This search asks at which biaxial strain in the (010) plane VSiGe (F222) reaches a density of 5.850 g/cm³, within 0.010 g/cm³. GPAW 26.7.0 with PBE supplies the values. Only the settings 0, +0.8, +1.6 and +2.4 % are available for a run, and the search stays within them.

A first run at 0 % returns 6.052 g/cm³. So far the value is too high. We know that stretching a crystal usually lowers its density. This points to +0.8 % as the next setting, and it yields 5.986 g/cm³. A linear estimate gives about +2.45 %. Since +2.4 % is the nearest available setting, we run it and get 5.855 g/cm³. The search ends here, since the result matches 5.850 g/cm³ within the tolerance.